The bulk modulus is to be calculated with LDA in SIESTA, one crystal at a time, until one of 12 crystals that contain carbon is found with a value of 116.23 GPa, within 10.00 GPa. Earlier calculations give the formation energy for every candidate, as the following table shows.

| candidate | structure | formation energy (eV/atom) |
|---|---|---|
| Hf3AlC | Pm-3m | -0.54 |
| Ge2Sn3C | I-4m2 | 0.49 |
| CuTeCN | P6_3mc | 0.49 |
| HfC | rock salt | -1.09 |
| HfTiC2 | P4/mmm | -0.97 |
| SnC | zinc blende | 0.82 |
| TaNb3C4 | Pm-3m | -0.67 |
| Zr3CN | R3c | -1.34 |
| Zr2PC | P4/mmm | -0.99 |
| SnPbC2 | P-4m2 | 1.20 |
| Ca3SeC | Pm-3m | -0.72 |
| Hf3TaC4 | Pm-3m | -1.02 |

The choice of candidates is guided by a trend seen in earlier results for crystals that contain carbon: where the formation energy is higher, the bulk modulus is mostly lower. TaNb3C4 is calculated first, and its bulk modulus is 342.53 GPa. The result lies above the target, which points to a higher formation energy. The next candidate is SnPbC2, with 1.20 eV/atom, and it gives 110.34 GPa. This crystal is the one that was looked for, so the search ends here.